The task: find which of 11 crystals that contain tantalum reaches a formation energy of -0.83 eV/atom, within 0.09 eV/atom, calculating one candidate at a time with r2SCAN in VASP. The mean nearest-neighbour distance of the candidates, taken from earlier calculations, is listed below.

```
candidate            mean nearest-neighbour distance (Å)
Ti2TaSiC2 (P3m1)                                  2.2302
TaCuBr2F (Pmmm)                                   2.4841
Cs2TaAgS4 (Fddd)                                  2.6484
TaVIr2O8 (Cmm2)                                   1.9306
TaW12Mo (P-1)                                     2.7397
CaLi2Ta2O7 (I4/mmm)                               2.0257
ScTaO4 (P-1)                                      1.9822
K6TaNbSe8 (R3)                                    2.7515
TaMo2N3 (R32)                                     2.1916
TaNb5CN2 (Cm)                                     2.1647
Ta2NbCN2 (Amm2)                                   2.0992
```

Among crystals that contain tantalum, a larger mean nearest-neighbour distance mostly goes with a higher formation energy, according to earlier results. The search uses this.

The search starts with TaNb5CN2: -0.94 eV/atom. The value is too low, so Ti2TaSiC2 is tried next for its larger mean nearest-neighbour distance of 2.2302 Å. It gives -0.88 eV/atom. Being close enough to -0.83 eV/atom, this crystal ends the search.